For Sc2GaInO6 (P-3m1), the task is to find the biaxial strain in the (0001) plane at which the minimum direct gap equals 2.37 eV to within 0.02 eV. The runs below are PBEsol calculations done in VASP. The set of allowed settings is limited to -1.6, -0.8, 0, +0.8 and +1.6 %.

We start at 0 %. This gives 2.12 eV. The value is below the target. With only one run, the direction is not yet known, so we try +0.8 % next, which gives 2.00 eV.

The last two runs define a straight line, which crosses the target at about -1.67 %. At -1.6 %, the nearest available setting, the result is 2.37 eV. With this result close enough to 2.37 eV, the search ends after three runs.